### Screening crystals of the CdI2 type for a target minimum optical phonon frequency

Task: find which of 8 crystals of the CdI2 type has a minimum optical phonon frequency of 159.29 cm⁻¹, within 4.00 cm⁻¹. The minimum optical phonon frequency is calculated for one candidate at a time, with PBE in VASP 6.6.1.

The table lists the mean nearest-neighbour distance for each candidate, from earlier calculations.

| candidate | mean nearest-neighbour distance (Å) |
|---|---|
| AuPt2 | 2.822 |
| BaSi2 | 2.734 |
| Ta2N | 2.180 |
| LiAg2 | 2.781 |
| RhTe2 | 2.667 |
| Li2F | 2.039 |
| PdTe2 | 2.733 |
| Ag2F | 2.502 |

For crystals of the CdI2 type, earlier results show a trend: those with a larger mean nearest-neighbour distance mostly have a lower minimum optical phonon frequency. The search uses this.

The first run is on AuPt2. It gives 54.49 cm⁻¹. Too low. We choose Ta2N, with a smaller mean nearest-neighbour distance of 2.180 Å. It gives 96.41 cm⁻¹. The result is below target. We move to a smaller mean nearest-neighbour distance and pick Li2F (2.039 Å). Result: 192.26 cm⁻¹. The search ends here without a match. The expected mean nearest-neighbour distance lies between 2.039 Å and 2.180 Å. This follows from the data collected and the rule used to pick candidates. The untried candidates all lie outside this range. Li2F came closest, with 192.26 cm⁻¹.